Tuning the density of Al2O3 (R-3c) by biaxial strain in the (0001) plane

The question is at which biaxial strain in the (0001) plane the density of Al2O3 (R-3c) comes to 4.043 g/cm³ to within 0.009 g/cm³. It is answered by calculations with PET-OMat-S in UPET 0.3.1. The protocol allows calculations at -3, -2, -1 and 0 % and at no intermediate or further settings.

First setting: 0 %. Result: 3.869 g/cm³. The current result is too low. It is known that stretching a crystal usually lowers its density, so the search moves to −2 %, where the value is 3.983 g/cm³. A straight line through the last two runs reaches the target at about −3.1 %. The nearest available setting is −3 %, which gives 4.043 g/cm³. This is within the tolerance, and the search ends.